The task is to find, among 12 crystals of space group I4mm, a crystal whose transverse speed of sound is 3.180 km/s within 0.070 km/s. Each candidate is calculated in turn with PBE, using VASP.

For each candidate the volume per atom has been calculated before, and the values are listed in the table.

| candidate | volume per atom (Å³) |
|---|---|
| LaAl3Ni | 19.4 |
| AlWBi | 18.9 |
| WSiGe | 14.6 |
| FeCoNi | 11.2 |
| YSc2In2N5 | 12.9 |
| Sr4H4Br3Cl | 21.8 |
| SrZnSi3 | 19.6 |
| BaSr3Cl4F4 | 21.4 |
| AlCoCu | 12.0 |
| Al3NiRu | 13.4 |
| BaLaGaO4 | 14.6 |
| La4BiSb | 33.7 |

Previous results for crystals of space group I4mm suggest that a larger volume per atom generally accompanies a lower transverse speed of sound. The choice of candidate is guided by this.

1. We begin with La4BiSb, and its transverse speed of sound is found to be 1.948 km/s.
2. The result is below the target. The next candidate should have a smaller volume per atom, and Sr4H4Br3Cl, at 21.8 Å³, gives 2.137 km/s.
3. Since the value is too low, we choose AlCoCu, with a smaller volume per atom of 12.0 Å³, and obtain 3.249 km/s.

This crystal is therefore the one we wanted, found after three runs.